Finding the biaxial strain in the (10-10) plane that gives MgCo6Ge6 (P6/mmm) the desired density

This section follows a search for the biaxial strain in the (10-10) plane that brings the density of MgCo6Ge6 (P6/mmm) to 8.206 g/cm³, with a tolerance of 0.008 g/cm³, based on PBEsol runs in VASP. Runs are available at -0.5, 0, +0.5 and +1 % and at no other settings, which means the setting in question can only be one of these.

A first calculation at +1 % yields 8.097 g/cm³. It is known that stretching a crystal usually lowers its density. With the current value too low, this pointed the search toward 0 %, and the run there gave 8.208 g/cm³. Since the value is within the tolerance, the search ends at this run, having used two runs in total. Interpolated between the runs, the setting for exactly 8.206 g/cm³ comes to about +0.018 %.